For Pb2SbBr (P3m1), the biaxial strain in the (0001) plane that brings the mean nearest-neighbour distance to 3.1010 Å within 0.0020 Å was sought through calculations with r2SCAN in VASP 6.6.1. The settings available for the runs are limited to -0.75, 0, +0.75 and +1.5 %.

At 0 %, the first calculation yielded 3.0971 Å. Because stretching a crystal usually moves its atoms apart, a value that is too low indicates on which side the next setting should lie. Accordingly, +1.5 % was tried, with a result of 3.1174 Å.

As the target is bracketed by 0 % and +1.5 %, the next calculation was carried out at +0.75 %, which gave 3.1070 Å. Between 0 % and +0.75 %, two neighbouring settings, the target of 3.1010 Å is passed, but neither result lies within the tolerance. The nearer one belongs to 0 % and amounts to 3.0971 Å. On a straight line between the two, the target would be reached at about +0.30 %.